The search runs over 11 crystals of space group Cm. The target longitudinal speed of sound is 7.319 km/s, within 0.100 km/s. One candidate at a time gets a PET-OMat-S calculation in UPET 0.3.1.

First, the known values. Earlier calculations give each candidate's volume per atom, as listed here.

```
candidate      volume per atom (Å³)
TaW3Si7Ge                      14.1
TiTaSiGe                       16.1
Ga3InSb3As                     29.9
Al3Ga3AsN5                     12.8
Li4Al2Ga4GeSn                  18.8
Sc2Al2GaInN6                   12.9
TaNb3VN5                       10.6
In4AsP3                        27.2
Al2Ga2PN3                      13.3
Al2Ga3Sb3AsP                   26.7
AlGaIn4N6                      14.3
```

For crystals of space group Cm, a larger volume per atom mostly goes with a lower longitudinal speed of sound. That is what earlier results show. So it guides which candidate we pick.

We start with Ga3InSb3As. The result is 3.851 km/s.

The result is too low, so the next volume per atom should be smaller. AlGaIn4N6 has 14.3 Å³. It gives 6.065 km/s.

Below target. We go to Al3Ga3AsN5, with its smaller volume per atom of 12.8 Å³, and get 7.361 km/s.

That result falls inside the tolerance. The search ends here with this crystal, after three runs.